Among 13 crystals of space group P4/mmm, the aim is one with a maximum zone-centre phonon frequency without LO shift of 202.21 cm⁻¹, within 20.00 cm⁻¹. Candidates are calculated one after another with PET-OMat-S in UPET.

Each candidate's mean atomic mass is known beforehand and listed here.

\begin{tabular}{lr}
\hline
candidate & mean atomic mass (u) \\
\hline
RbKSn2I6 & 112.34 \\
Fe4CoPd5 & 81.44 \\
NiSi2 & 38.29 \\
Ni6PdPt & 81.71 \\
Al3Rh & 45.96 \\
NbGaCo2 & 70.12 \\
Mn4Co3Ni & 56.91 \\
K2NbVO6 & 31.80 \\
K3VBi2O9 & 48.68 \\
Zr3Mn & 82.15 \\
HfCdSeO2 & 80.37 \\
Cs2GePbBr6 & 102.51 \\
YAlN2 & 35.98 \\
\hline
\end{tabular}

In earlier results for crystals of space group P4/mmm, the maximum zone-centre phonon frequency without LO shift was mostly lower where the mean atomic mass was higher. I took this as the guide for the search. For Fe4CoPd5, the first candidate, the result is 236.09 cm⁻¹. Since the value is too high, the next choice is Zr3Mn, whose mean atomic mass is higher at 82.15 u. The result is 199.70 cm⁻¹. This is the crystal I was looking for, so the search ends here.